We want to find the biaxial strain in the (0001) plane at which the volume per atom of MgCl2 (R-3m) comes to 22.35 Å³, to within 0.05 Å³, and use PBE+D3(BJ) calculations in GPAW 26.7.0 for this purpose. The calculations can only be run at the following settings: -1.2, 0, +1.2 and +2.4 %.

A first calculation at −1.2 % yields 21.62 Å³. As stretching a crystal usually gives it more volume, and the present value is too low, the search moves towards 0 %. With this setting we obtain 21.99 Å³. A linear estimate based on the last two runs places the target at roughly +1.2 %. At +1.2 %, the closest setting we can use, the result is 22.34 Å³. This agrees with the target within the tolerance, which concludes the search.

Each run mentioned above appears in the table that follows, in the sequence in which it was carried out.

| strain (%) | volume per atom (Å³) |
|---|---|
| −1.2 | 21.62 |
| 0 | 21.99 |
| 1.2 | 22.34 |